**A screen of crystals that contain germanium by effective electron mass**

Using rev-vdW-DF2 in Quantum ESPRESSO, we calculate the effective electron mass of 9 crystals that contain germanium one by one until one reaches 1.03 mₑ, within 0.03 mₑ. Earlier calculations give the band gap for every candidate, as listed below.

```json
[
  {"candidate": "Ge4Te2SeS", "structure": "P2_1/m", "band gap (eV)": 0.38},
  {"candidate": "BaGeF4", "structure": "P4/nmm", "band gap (eV)": 4.00},
  {"candidate": "GeSnS4", "structure": "P-3m1", "band gap (eV)": 0.50},
  {"candidate": "Ge2Bi2Te4S", "structure": "R3m", "band gap (eV)": 0.45},
  {"candidate": "Ge4TeSe3", "structure": "Pm", "band gap (eV)": 0.46},
  {"candidate": "Ge2BrN", "structure": "Pmn2_1", "band gap (eV)": 0.92},
  {"candidate": "MgSi2GeO6", "structure": "R3", "band gap (eV)": 3.02},
  {"candidate": "BeGeF4", "structure": "Pnma", "band gap (eV)": 5.27},
  {"candidate": "GeF2", "structure": "Pnma", "band gap (eV)": 4.16}
]
```

For crystals that contain germanium, previous results suggest a simple guide: where the band gap is larger, the effective electron mass is mostly larger as well. The candidates are picked with this in mind. The first candidate is Ge2Bi2Te4S, with an effective electron mass of 0.20 mₑ. The value is too low. A larger band gap should help, so GeF2 (4.16 eV) is next. Its result is 1.00 mₑ. This crystal meets the target of 1.03 mₑ, and the search stops after two runs.